A crystal with a density of 3.3 g/cm³ (tolerance 0.2 g/cm³) is sought among 10 crystals of four elements. Each candidate is calculated in turn, using PBE in VASP. Already available for all candidates is the mean atomic mass:

```
candidate,structure,mean atomic mass (u)
Sc2GeSnO6,R3,38
Ta3NbC2N2,P3m1,86
ZnCdTeSe,Pm,96
CaSc2TiO6,R3,27
HfSi2PbO8,Pmmm,47
Sc2SnPbO6,R3,51
ScAlIn4N6,Cm,51
Sc2TiSiO7,Cm,25
Al2GaSbN4,P3m1,38
TiPd2PtSi4,Pm,71
```

Among crystals of four elements, earlier results indicate that a higher mean atomic mass mostly goes with a higher density. The choice of candidates was guided by this.

1. Sc2SnPbO6 is calculated first: 6.3 g/cm³.
2. Too high. Next is Sc2TiSiO7, whose mean atomic mass is lower (25 u). Result: 3.3 g/cm³.

This crystal is the one sought, and the search ends here.